H3C4S3N (P2_1/c): pressure required for a target band gap

The pressure is sought at which H3C4S3N (P2_1/c) has a band gap of 0.933 eV, within 0.010 eV, using calculations with HSE12s in VASP. Structural relaxation had been carried out separately, with HSE06+D3. Calculations are available only at 0, 0.5, 1 and 2 GPa.

The initial run at 0 GPa yields 1.219 eV. The first run, at the extreme end of the available settings, gives a value above the target, so only the settings on one side remain. The next is 1 GPa, which gives 1.022 eV.

The step moved toward the target without reaching it. Going further, to 2 GPa, gives 0.931 eV. With this value inside the tolerance, no further runs are needed. By interpolation between the runs, the setting for exactly 0.933 eV is about 1.978 GPa.